This search concerns Si7Sn9 (Cmm2): which biaxial strain in the (001) plane gives a strain normal to the plane of 0.815 %, within 0.200 %? Each run is a MACE-MPA-0 calculation in MACE. Only the settings -1.6, -0.8, +0.8 and +1.6 % are available, so the search is limited to these values.

First setting: +1.6 %. Result: -1.835 %. The value so far is too low. Since a crystal that is stretched in a plane usually gets thinner across it, we move to +0.8 %, which gives -0.914 %.

From the last two runs, a linear estimate points to -0.70 %. Rounding to the nearest available setting, we run at -0.8 % and obtain 0.935 %. The value lies within the tolerance of the target, so no further runs are needed.